## Screening films that contain arsenic by minimum direct gap

We search among 8 films that contain arsenic for one with a minimum direct gap of 0.79 eV within 0.01 eV, computing one candidate after the other with PBE+D4 in CP2K.

For each candidate, the table gives the mean nearest-neighbour distance known from earlier calculations.

```
candidate         crystal structure                     film  mean nearest-neighbour distance (Å)
Al2GaAs3(010)                  Imm2                    6.0 Å                               2.4581
Cd2AsP(010)                       –    8 Å, P at the surface                               2.4672
B2SbAs(11-20)                   R3m                    7.0 Å                               2.0932
In5As2P3(110)                     –  10 Å, As at the surface                               2.5549
Cd2SbAs(010)                      –   8 Å, Sb at the surface                               2.6582
AlGaInAs3(11-20)               P3m1                    8.2 Å                               2.4851
Cd2BiAs(010)                      –   8 Å, Bi at the surface                               2.7376
CdAs(010)                         –   8 Å, As at the surface                               2.5742
```

For films that contain arsenic, earlier results link a larger mean nearest-neighbour distance mostly to a smaller minimum direct gap. We pick candidates with this in mind.

The search begins with Cd2AsP(010) and obtains 0.68 eV. Too low, so we turn to a smaller mean nearest-neighbour distance and pick Al2GaAs3(010) (2.4581 Å). The result is 0.79 eV. This meets the target 0.79 eV, so this crystal is the one we look for. The search ends after two runs.